### Finding the pressure that gives CuIrWMo (Pmm2) the wanted volume per atom

The task was to determine the pressure that brings the volume per atom of CuIrWMo (Pmm2) to 14.130 Å³ within 0.040 Å³. I used r2SCAN in VASP for this. Please keep in mind that the runs are restricted to 0, 5, 10 and 20 GPa.

I began at 0 GPa, which gave 14.353 Å³. With the result too high, I relied on the fact that pressure lowers the volume per atom. That points towards 5 GPa, which gave 14.116 Å³. As this is within the tolerance, no further runs were needed. The search took two runs in total.